# Screening of crystals that contain terbium for a chosen volume per atom

Which of 12 crystals that contain terbium comes to a volume per atom of 17.3 Å³, within 0.3 Å³? Calculations with PBE in VASP 6.6.1, made one candidate at a time, answer this. Below, each candidate is listed with its mean atomic mass, which is already known.

```
candidate,mean atomic mass (u)
Tb2Mn11Fe6 (R-3m),66
TbY2ClO4 (P4/mmm),55
TbCrFe9Mo2 (Imm2),70
Tb3MnNi3 (P2_1/m),101
Tb3In2Fe6 (Im-3m),95
Tb2VB4 (Ibam),59
Tb3VB5C2 (Cmcm),55
Tb6Ga15In2Co5 (C2/m),90
TbGa4Fe (Cmcm),82
Tb4Ni6IrGe6 (Im-3m),95
TbVO4 (I4_1/amd),46
Ca3Tb4Mn4Sn13 (P4/m),105
```

The choice was guided by earlier results for crystals that contain terbium, in which a higher mean atomic mass mostly came with a larger volume per atom.

A first calculation for Tb3VB5C2 gave 11.4 Å³. To bring the value up, I chose Tb6Ga15In2Co5, whose mean atomic mass is higher at 90 u. Its result was 18.0 Å³. I estimated the required mean atomic mass at about 86 u with a straight line through the last two points. TbGa4Fe, at 82 u, was the closest match left and gave 17.5 Å³. That places the crystal within the tolerance, and the search among the candidates ended there.